### Matching a desired energy above the bulk within a set of sheets that contain magnesium

To find a crystal among 8 sheets that contain magnesium whose energy above the bulk is 0.421 J/m², within 0.006 J/m², we run PET-MAD-S 1.6+D3(BJ) calculations in UPET for one candidate at a time.

We begin from the mean nearest-neighbour distance of each candidate, known from earlier calculations and shown in the table below.

```
candidate,form,mean nearest-neighbour distance (Å)
MgSbSe3,3 layers,2.5441
MgAu2SiS4,2 layers,2.2251
MgZnI4,single layer,2.8617
Mg2SnBr6,2 layers,2.7090
MgPb3I8,single layer,3.1101
MgZnBr4,single layer,2.6298
MgCl2,2 layers,2.4994
MgZnCl4,2 layers,2.4701
```

Earlier results help here. Among sheets that contain magnesium, those whose mean nearest-neighbour distance is larger mostly have an energy above the bulk that is lower, and this guides the choice.

A first calculation for MgZnI4 yields an energy above the bulk of 0.219 J/m².

Being below the target, this points to a smaller mean nearest-neighbour distance, so we try MgAu2SiS4 at 2.2251 Å. It yields 0.424 J/m².

The result agrees with 0.421 J/m² within the tolerance, so this is the crystal that was sought.